### Setting the pressure for a given lattice parameter c of HfSeS (C2/m)

Sought is the pressure at which HfSeS (C2/m) has a lattice parameter c of 6.261 Å (within 0.008 Å). Calculations with PET-MAD-S 1.6+D3(BJ) in UPET are used for this. Runs can be performed at the following settings only: 0, 1.5, 3, 4.5 and 6 GPa.

A starting run at 0 GPa yields 6.385 Å.

Because pressure usually shortens the lattice parameters, a value that is too high indicates on which side the next setting should lie. The setting 3 GPa was taken and yielded 6.304 Å.

The last two runs are joined by a straight line, which meets the target at about 4.6 GPa. The nearest setting, 4.5 GPa, gives 6.266 Å.

This result is accepted, as it falls within the tolerance of the target. The search required three runs.